This entry documents a search among 10 zinc-doped crystals that contain arsenic for a maximum gap near the Fermi level of 0.9 eV (tolerance 0.1 eV), evaluating candidates individually with PBE in GPAW. Values of change in volume per atom from earlier calculations are available for all candidates and are shown here.

| candidate | crystal structure | defect | change in volume (%) |
|---|---|---|---|
| Al3Ga2SbAs4 | R3m | Zn-doped, cell of 30 atoms | −0.423 |
| Al4Ga3As7 | R3m | Zn-doped, cell of 42 atoms | −0.185 |
| AlIn2AsP2 | P3m1 | Zn-doped, +1.5% biaxial strain in the (0001) plane, cell of 24 atoms | −0.334 |
| Al2Ga3As5 | Imm2 | Zn-doped, cell of 30 atoms | −0.292 |
| Al2In2AsP3 | R3m | Zn-doped, cell of 32 atoms | −0.174 |
| Al3In3As5P | P3m1 | Zn-doped, cell of 36 atoms | −0.295 |
| Al5GaAs6 | P3m1 | Zn-doped, cell of 36 atoms | −0.093 |
| AlInAs2 | R3m | Zn-doped, −1.2% biaxial strain in the (0001) plane, cell of 28 atoms | −0.407 |
| GaAl3As4 | P-4m2 | Zn-doped, cell of 32 atoms | −0.186 |
| GaAlAs2 | Pmn2_1 | Zn-doped, cell of 32 atoms | −0.259 |

The search draws on a tendency seen in earlier results for zinc-doped crystals that contain arsenic, where those with a larger change in volume per atom mostly also have a larger maximum gap near the Fermi level.

Calculated first, Zn-doped Al4Ga3As7 has a maximum gap near the Fermi level of 0.6 eV.

Since the result is below target, Zn-doped Al5GaAs6 is chosen for its larger change in volume per atom of −0.093 %. It gives 0.9 eV.

With this result the target of 0.9 eV is met within the tolerance, and this crystal is therefore the answer.